## The maximum atomic spin moment of crystals that contain tin and the selection of a candidate

Among 10 crystals that contain tin, one was sought whose maximum atomic spin moment came to 3.476 μB, to within 0.100 μB. The candidates were calculated one by one with PBEsol+SOC, using VASP. Before these calculations, the structures had been relaxed with a different method, PBEsol. Values of the density of states near the Fermi level, known for each candidate from earlier work, are given in the table below.

| candidate | structure | DOS within 0.2 eV of the Fermi level (states/eV per atom) |
|---|---|---|
| FeSn | P6/mmm | 0.90 |
| Mn3Ge2Sn | P6/mmm | 0.50 |
| MnSn2 | P4/mmm | 0.70 |
| MnAu2Sn | Heusler | 0.33 |
| BaMn2Sn2 | I4/mmm | 0.41 |
| Co2NiSn | P4/mmm | 1.32 |
| Fe3Sn | P6_3/mmc | 0.66 |
| Fe3Sn | Cu3Au type | 0.92 |
| Mn3Sn | P6_3/mmc | 1.05 |
| Co2AuSn | P4/mmm | 0.82 |

For crystals that contain tin, earlier work had found that the maximum atomic spin moment tended to be smaller when the density of states near the Fermi level was higher. This served as a guide in choosing candidates.

The first candidate was FeSn, whose maximum atomic spin moment came out at 1.786 μB. The value lay below the target. The next candidate therefore had a lower density of states near the Fermi level: BaMn2Sn2, with 0.41 states/eV per atom, which gave 3.502 μB. This crystal was therefore the one sought, and the search ended after two runs.